### Setting the biaxial strain in the (001) plane to reach a wanted maximum atomic spin moment for Ba2TaFeO6 (P4/mmm)

We want the biaxial strain in the (001) plane that brings the maximum atomic spin moment of Ba2TaFeO6 (P4/mmm) to 4.03 μB, with a tolerance of 0.01 μB. To find it, we run calculations with r2SCAN+rVV10 in VASP at several settings. The atomic positions and cell shapes were taken from a relaxation with r2SCAN. For this exercise, a calculation can be done at -1.6, -0.8, 0, +0.8 and +1.6 %, but not in between or beyond these values.

We start at 0 %. The result is 3.98 μB.

Since the result is too low and one point says nothing about the trend, we also try +0.8 %. This gives 4.03 μB. This is within the tolerance, so the search ends here.